Sought: the biaxial strain in the (11-20) plane that brings the electronic permittivity of SiC (wurtzite) to 7.290, within 0.007. Each run uses PBEsol in the unnamed plane-wave code. Only the settings 0, +0.8, +1.6 and +2.4 % are available for calculation, and no values in between can be run.

A first run at 0 % yields 7.144. The opening run, at the extreme setting, gave a value below the target. That leaves settings on a single side, and +0.8 % came next, with a result of 7.188. A straight line through the last two runs reaches the target at about +2.65 %. The nearest available setting, +2.4 %, gives 7.293. That result is within the tolerance, and the search stops after three runs.